Calculations with r2SCAN in the unnamed code are used to find the biaxial strain in the (110) plane at which TaVSi2As2 (P4mm) has a density of 7.69 g/cm³, to within 0.02 g/cm³. The choice is limited to 0, +1.2, +2.4 and +3.6 %, because runs were possible only at these settings.

The search begins at 0 %, and the result there is 7.98 g/cm³. Up to this point the value was too high. It is known that stretching a crystal usually lowers its density, so the search moved to +2.4 % and obtained 7.68 g/cm³. This is within the tolerance, so the search ended after two runs. Exactly 7.69 g/cm³ would lie at about +2.32 %, based on interpolation between the runs.